At which pressure the lattice parameter a of LaCu2 (P6/mmm) comes to 4.217 Å, within 0.003 Å, is settled here by calculations with PBEsol in Quantum ESPRESSO. Only the settings 0, 1.5, 3, 4.5 and 6 GPa were available for the runs.

The first run, at 0 GPa, gives 4.273 Å. It is known that pressure usually shortens the lattice parameters. With the present value too high, the next run therefore uses 3 GPa, which yields 4.241 Å. The last step went the right way but not far enough, so the next run is at 6 GPa, further on. It gives 4.215 Å. Since this result is close enough to the target of 4.217 Å, the search ends.

In the table below, the runs described above appear in the order in which they were carried out.

```
pressure (GPa),a (Å)
0,4.273
3,4.241
6,4.215
```